This entry records a search for the number of layers at which InS (R-3m) has an ionisation energy of 6.46 eV, to within 0.02 eV. All runs use rVV10 in VASP. The accessible settings are limited to 1, 2, 3 and 4 layers, and the answer is therefore confined to these values.

The initial run at 3 layers returned 6.07 eV. The value falls short of the target, and one run alone does not indicate the direction. A second run at 1 layer gave 6.47 eV. This result falls within the accepted tolerance around the target of 6.46 eV. No further setting was tested.